The aim is to find, among 11 crystals that contain boron, one with a minimum direct gap of 2.0 eV, within 0.1 eV. Candidates are calculated one after the other with rSCAN in GPAW. The crystal structures were relaxed beforehand with PBE.

The mean atomic mass of every candidate is already known and is listed below.

```
candidate	structure	mean atomic mass (u)
BP	zinc blende	21
Al2GaBN4	Pm	24
Al4GaBN6	P3m1	23
B2PN	P3m1	17
InBN2	P3m1	38
GaBSbAs	R3m	69
ScBN2	P3m1	21
Al3Ga2BN6	P3m1	26
AuBS2	I-42d	68
AgBS2	I-42d	46
AlBN2	P3m1	16
```

Among crystals that contain boron, a higher mean atomic mass has mostly gone with a smaller minimum direct gap in earlier results. The search uses this as a guide. Run 1: AlBN2, with a minimum direct gap of 5.5 eV. Above target, so the next candidate is AuBS2, with a higher mean atomic mass of 68 u. It gives 1.9 eV. The crystal meets the criterion, so no further candidate is needed. Total: two runs.